Target volume per atom for AlSb (zinc blende): search over biaxial strain in the (111) plane

The biaxial strain in the (111) plane is sought at which AlSb (zinc blende) has a volume per atom of 29.3 Å³, to within 0.1 Å³. The volume per atom is calculated with PBEsol using VASP 6.6.1. Runs can be performed at -1.2, 0, +1.2 and +2.4 %, and at no other setting.

At +1.2 %, the first run yields 29.8 Å³. It is known that stretching a crystal usually gives it more volume. As the value was too high, the search moved to -1.2 %, and the result was 28.8 Å³. The linear estimate from the last two runs is about 0.0 %. The run is made at 0 %, the nearest available setting, and gives 29.3 Å³. This is within the tolerance, and the search was stopped after three runs.